For Sr2TiMnO6 (Fm-3m), the question is which biaxial strain in the (001) plane yields a mean nearest-neighbour distance of 2.048 Å, within 0.002 Å. The answer is sought through LDA calculations performed with VASP 6.6.1. Calculations are available only at the following settings: -2.4, 0, +1.2 and +2.4 %.

Starting at 0 %, the value obtained is 2.036 Å.

At this stage the result is too low. It is known that stretching a crystal usually moves its atoms apart. The search therefore moves to +2.4 %, where the value is 2.047 Å.

With this result inside the tolerance, the search stops.